We look for a crystal among 11 films with (100) faces whose ionisation energy is 5.09 eV, to within 0.20 eV. Candidates are calculated one by one with PBE0@PBE in GPAW. Before these calculations, all structures had been relaxed with PBEsol.

Earlier calculations give the band gap for every candidate, as shown in the following table.

<table>
<tr><th>candidate</th><th>crystal structure</th><th>film</th><th>band gap (eV)</th></tr>
<tr><td>AlIn4As3P2(100)</td><td>C2</td><td>18.7 Å</td><td>2.1</td></tr>
<tr><td>GaAl3N4(100)</td><td>Pmn2_1</td><td>6.3 Å</td><td>4.5</td></tr>
<tr><td>GeSnO4(100)</td><td>P-42_1m</td><td>9.2 Å</td><td>4.0</td></tr>
<tr><td>MgGeN2(100)</td><td>Pna2_1</td><td>13.7 Å</td><td>3.4</td></tr>
<tr><td>HfMoO5(100)</td><td>Pmn2_1</td><td>7.7 Å</td><td>4.5</td></tr>
<tr><td>K2S3(100)</td><td>Cmc2_1</td><td>14.3 Å</td><td>3.2</td></tr>
<tr><td>TeSe5(100)</td><td>C2</td><td>5.3 Å</td><td>1.5</td></tr>
<tr><td>SnO2(100)</td><td>rutile</td><td>11.9 Å</td><td>3.7</td></tr>
<tr><td>LiGaS2(100)</td><td>Pna2_1</td><td>6.5 Å</td><td>4.3</td></tr>
<tr><td>ZnCl2(100)</td><td>Pna2_1</td><td>6.4 Å</td><td>6.7</td></tr>
<tr><td>ZrO2(100)</td><td>P4_2/nmc</td><td>3.6 Å</td><td>6.1</td></tr>
</table>

In earlier results for films with (100) faces, the ionisation energy was mostly higher when the band gap was larger. The next candidate is chosen with this in mind.

First we calculate GaAl3N4(100), which gives 7.14 eV.

The result lies above the target, so the search moves to a smaller band gap. AlIn4As3P2(100), at 2.1 eV, gives 5.00 eV.

This crystal is the one the search was for. It took two runs to find it.